To determine at which strain along [0001] under uniaxial stress the minimum optical phonon frequency of Al2Ni (CdI2 type) comes to 169.60 cm⁻¹ (within 0.60 cm⁻¹), we performed a series of rev-vdW-DF2 calculations with CP2K 2026.2. Runs can be carried out only at -2.4, -1.6, -0.8 and 0 %, with no intermediate settings.

The first run, at 0 %, gives 165.68 cm⁻¹.

With the first run placed at one end of the range of settings and its result too low, all remaining candidates lie on a single side. Among them, -0.8 % comes next, and it gives 169.52 cm⁻¹. The run at -0.8 % gives 169.52 cm⁻¹ and thus meets the target, which completes the search after two runs.